How the strain along [11-20] under uniaxial stress changes the minimum direct gap of AlN (NiAs type)

Here is our question. At which strain along [11-20] under uniaxial stress does the minimum direct gap of AlN (NiAs type) reach 6.545 eV, within 0.010 eV? We answer it with G0W0@PBE calculations in VASP. Keep in mind how the structures were prepared. They were relaxed earlier with PBEsol. Keep in mind that only a few settings are available. They are -0.75, 0, +0.75 and +1.5 %.

Our starting point is 0 %. There the calculation gives 6.729 eV.

The target is lower than this. With only one run, the direction is unknown. So we also calculate at -0.75 %, which yields 6.769 eV.

The result moved in the wrong direction. The next run is on the other side, at +1.5 %. It gives 6.547 eV.

The result is close enough to the target of 6.545 eV. We can stop the search now.

Let us gather all the runs in one place. The table below shows them in the order they were made.

| strain (%) | minimum direct gap (eV) |
|---|---|
| 0 | 6.729 |
| -0.75 | 6.769 |
| 1.5 | 6.547 |